# Biaxial strain in the (001) plane as a means of setting the mean nearest-neighbour distance of Si3Ge (Pm)

At what biaxial strain in the (001) plane does the mean nearest-neighbour distance of Si3Ge (Pm) reach 2.344 Å, within 0.003 Å? We answer this with Tersoff calculations in LAMMPS. Runs are limited to -4.5, -3, -1.5 and 0 %, and no intermediate settings are available.

The initial calculation at 0 % yields 2.364 Å.

So far the value is too high. It is known that stretching a crystal usually moves its atoms apart. The search therefore moves to -1.5 %, which gives 2.344 Å. This value, 2.344 Å at -1.5 %, meets the target of 2.344 Å, so two runs were sufficient.